Which of 14 crystals of three elements has an effective hole mass of 0.14 mₑ, within 0.03 mₑ? The effective hole mass was calculated with PBE+D3(BJ) in SIESTA, one candidate at a time.

Below, each candidate is listed with its band gap as found in earlier calculations.

```
candidate         band gap (eV)
MgSiAs2 (Pna2_1)            1.6
Ga2TeSe (P-3m1)             0.4
CaZn3O4 (P-43m)             1.6
Al2SbAs (P3m1)              0.4
CsSb2Se4 (P-1)              0.8
ZnGeN2 (Pna2_1)             1.9
Al4Se3S (P3m1)              1.2
MgGeN2 (R-3m)               2.1
SiSnC2 (P6_3mc)             1.1
ZnHgS2 (P6_3mc)             0.6
AlInP2 (P-4m2)              1.6
Sn5Se7S3 (Cm)               0.6
Na3LiBr4 (Pm-3m)            4.5
K4IF3 (Pm-3m)               4.6
```

For crystals of three elements, previous calculations suggest a simple rule: where the band gap is larger, the effective hole mass is mostly larger. The next candidate is picked accordingly.

1. The first candidate is CsSb2Se4, whose effective hole mass comes out at 0.61 mₑ.
2. The result lies above the target. We therefore moved to a smaller band gap and tried Ga2TeSe (0.4 eV), which gives 0.12 mₑ.

The search is finished: this is the crystal that was sought, found after two runs.